Among 11 crystals of space group C2/m, one with an entropy at 298 K of 30 J/(K·mol of atoms) (tolerance 1 J/(K·mol of atoms)) is sought. Candidates are calculated one after the other with PET-OMAD-S in UPET.

The table below gives the volume per atom of the candidates, as obtained in earlier calculations.

| candidate | volume per atom (Å³) |
|---|---|
| Na3LuY2S6 | 21.814 |
| GaIn2Cu3O6 | 12.677 |
| Ca6As2PI3 | 29.367 |
| AlNi | 11.956 |
| TaP2 | 15.566 |
| YTlTeS | 28.464 |
| Ca6AsP2I3 | 28.950 |
| NaLi2Rh3O6 | 9.864 |
| Lu2Si2O7 | 12.722 |
| Ca2MgC3N6 | 13.000 |
| In2Cu3RhO6 | 12.935 |

Earlier results for crystals of space group C2/m show that those with a larger volume per atom mostly have a higher entropy at 298 K. This guides the choice of the next candidate. A first calculation, for NaLi2Rh3O6, yields 18 J/(K·mol of atoms). Since the value is too low, the next candidate is TaP2, with a larger volume per atom of 15.566 Å³. Its result is 24 J/(K·mol of atoms). A straight line through the last two results places the target at a volume per atom of about 21.268 Å³. The closest remaining candidate is Na3LuY2S6 (21.814 Å³), which gives 32 J/(K·mol of atoms). The search was stopped after three runs. Its rule, together with the values obtained, points to a volume per atom somewhere between 15.566 Å³ and 21.814 Å³, and no untried candidate lies there. The closest result was the one for Na3LuY2S6, which gave 32 J/(K·mol of atoms).